This section searches for the biaxial strain in the (0001) plane at which AlGa2P3 (P3m1) has a density of 3.43 g/cm³, within 0.01 g/cm³. The runs use MACE-MPA-0+D3(BJ) in MACE. Results are available for -1.2, 0, +1.2 and +2.4 %, and nowhere in between.

At -1.2 %, the starting run gives 3.61 g/cm³. It is known that stretching a crystal usually lowers its density. With the current value too high, the next setting is +1.2 %, and it gives 3.49 g/cm³.

Drawing a straight line through the last two results puts the target near +2.4 %. The closest setting on offer, +2.4 %, gives 3.43 g/cm³. That result is close enough to 3.43 g/cm³, and the search stops after three runs.